For AlGaInN3 (Cm), we want the strain along [100] under uniaxial stress that gives a density of 5.78 g/cm³ within 0.01 g/cm³. Calculations with PET-MAD-S 1.6 in UPET settle this. Runs are possible only at the following settings: -2.4, -1.2, 0, +1.2 and +2.4 %.

Starting at 0 %, we get 5.71 g/cm³.

Our value is too low. It is known that stretching a crystal usually lowers its density. Following that, we try -2.4 % and obtain 5.78 g/cm³. The result lies within the tolerance, and the search is done after two runs.